We screen 10 crystals of space group C2/m for a volume per atom of 10.64 Å³, within 0.70 Å³, calculating one candidate after another with PBE in the unnamed code. For all candidates, the mean atomic mass is known beforehand:

```
candidate,mean atomic mass (u)
BaCa5,56.3
FeCo,57.4
GaInO3,46.5
CoNiPd2O4,49.3
Ge3Sb2Te3Se3,98.3
Li3AlGa2O6,23.6
ZnGeO3,37.2
Fe2CoNi3Pt2,92.1
Si3Ge2,45.9
Zr2PtSnS8,62.7
```

In crystals of space group C2/m, earlier results link a higher mean atomic mass mostly to a larger volume per atom. This trend guides which candidate comes next.

The volume per atom of BaCa5, the first candidate, comes out as 45.28 Å³. To lower the result, Li3AlGa2O6 is chosen for its lower mean atomic mass of 23.6 u. It gives 8.87 Å³. The result is too low. Next is ZnGeO3, whose mean atomic mass is higher (37.2 u), giving 10.95 Å³. With the target of 10.64 Å³ met within tolerance, this crystal ends the search. In total, three runs were made.